## Finding the strain along [1-100] under uniaxial stress that brings Y2ScGaN4 (R-3m) to a chosen mean nearest-neighbour distance

We look for the strain along [1-100] under uniaxial stress that brings the mean nearest-neighbour distance of Y2ScGaN4 (R-3m) to 2.19 Å, within 0.01 Å, using r2SCAN calculations in VASP 6.6.1. We can compute the crystal only at -4.5, -3, -1.5 and 0 %.

Starting at −1.5 %, we get 2.24 Å.

The current value is too high. It is known that stretching a crystal usually moves its atoms apart, so the search shifts to −3 % and finds 2.19 Å.

That meets the target of 2.19 Å within the tolerance, so no further runs are needed.